Here the question is at which biaxial strain in the (001) plane the mean nearest-neighbour distance of Cu2GeSe3 (Imm2) comes to 2.3711 Å (within 0.0005 Å). Calculations with PBEsol in the unnamed plane-wave code provide the answer. Runs are available at -1, -0.5, 0, +0.5 and +1 % and at no other settings.

Beginning at +0.5 %, we find 2.3750 Å. The value so far is too high. Since stretching a crystal usually moves its atoms apart, the next run moved to -0.5 %, which gave 2.3695 Å. The linear estimate based on the last two runs is about -0.21 %. Running at 0 %, the nearest setting on offer, gives 2.3722 Å. The search ends without a match. Settings -0.5 % and 0 % are neighbours, and their results bracket the target of 2.3711 Å without either falling within the tolerance. The closest is 0 %, with 2.3722 Å. Interpolating linearly between them puts the target at roughly -0.20 %.